**A screen of single layers for a chosen electron affinity**

We search 9 single layers for one with an electron affinity of 6.383 eV to within 0.070 eV. Candidates are calculated one after another using rev-vdW-DF2 in VASP. Earlier calculations provide the band gap for every candidate. These values are collected below.

\begin{tabular}{lr}
\hline
candidate & band gap (eV) \\
\hline
Bi2S2O & 0.967 \\
CrFeBr6 & 0.181 \\
Pt2SnSe4S2 & 1.646 \\
Bi2S3 & 1.110 \\
Ge2BrN & 1.054 \\
SbAsO4 & 3.461 \\
Cu2ReBr6 & 0.339 \\
AuBr & 1.817 \\
Ge2Bi3SbTe8 & 0.934 \\
\hline
\end{tabular}

Earlier results for single layers show a tendency for the electron affinity to be smaller when the band gap is larger. This is used to guide the selection.

We start with Ge2Bi3SbTe8, which gives 4.372 eV. Since the result is too low, the next candidate should have a smaller band gap. We choose CrFeBr6, with 0.181 eV, and obtain 6.366 eV. No further crystals need to be examined, since this one meets the target within the tolerance.